Runs with PBEsol in VASP were made to find the strain along [001] under uniaxial stress at which TaRuO4 (P2_1/c) had a volume per atom of 10.150 Å³, within 0.004 Å³. Calculations could be carried out only at 0, +1.2, +2.4 and +3.6 %.

At 0 %, the first run gave 10.062 Å³. Because stretching a crystal usually gives it more volume, a result that was too low indicated which side to search next. The workflow ran +1.2 % and obtained 10.096 Å³. A straight line through the last two runs reached the target at about +3.1 %. The nearest setting available was +3.6 %, which gave 10.152 Å³. This met the tolerance, and no further runs were needed. In total, three runs were made.

The table below lists every run described above, in the order in which it was carried out.

| strain (%) | volume per atom (Å³) |
|---|---|
| 0 | 10.062 |
| 1.2 | 10.096 |
| 3.6 | 10.152 |